This search identifies, among 11 crystals that contain lutetium, a crystal whose bulk modulus equals 133.9 GPa within 3.0 GPa, calculating one candidate at a time (MACE-MPA-0, MACE 0.3.16). Each candidate's mean nearest-neighbour distance, taken from earlier calculations, is listed in the table.

```
candidate    structure  mean nearest-neighbour distance (Å)
LuYSi2O7          C2/m                                1.750
Lu2CoRhC2         Pmmm                                2.041
La2LuAlO6           R3                                2.073
LuYCu6            R-3m                                2.552
La2LuScO6           Pm                                2.143
Lu2MgHfO6           R3                                2.091
Lu3MgO           Pm-3m                                2.574
La2LuTaO7         Cmmm                                2.160
LuAl3       Cu3Au type                                2.967
Lu4HfSe4O4        C2/m                                2.340
LuAl3         P6_3/mmc                                2.820
```

For crystals that contain lutetium, earlier results link a larger mean nearest-neighbour distance mostly to a lower bulk modulus. This guides the selection.

1. For LuYCu6, the first candidate, the bulk modulus is 79.3 GPa.
2. This is too low, so a crystal with a smaller mean nearest-neighbour distance follows: Lu2CoRhC2 (2.041 Å), giving 142.0 GPa.
3. The linear estimate is a mean nearest-neighbour distance of about 2.107 Å. Lu2MgHfO6, whose mean nearest-neighbour distance is 2.091 Å, comes nearest and gives 142.7 GPa.
4. Against the rule of thumb, the value for Lu2MgHfO6 moved away from the target. The mean nearest-neighbour distance is therefore only a partial guide, and the search proceeds. To lower the result, the next candidate has a larger mean nearest-neighbour distance: La2LuTaO7 at 2.160 Å, yielding 135.8 GPa.

This crystal is the one sought, and the search ends.